At which strain along [010] under uniaxial stress does the volume per atom of Cs2MnSnTe4 (Fddd) come to 46.724 Å³, within 0.040 Å³? We answer this with BLYP calculations in SIESTA. The available settings are 0, +1.2, +2.4 and +3.6 %. No others can be used.

A run at +3.6 % comes first. It returns 47.341 Å³. The value so far is too high. We know that stretching a crystal usually gives it more volume. The next setting is therefore +1.2 %. It gives 46.737 Å³. Target reached: at +1.2 %, the value is 46.737 Å³. The search needed two runs.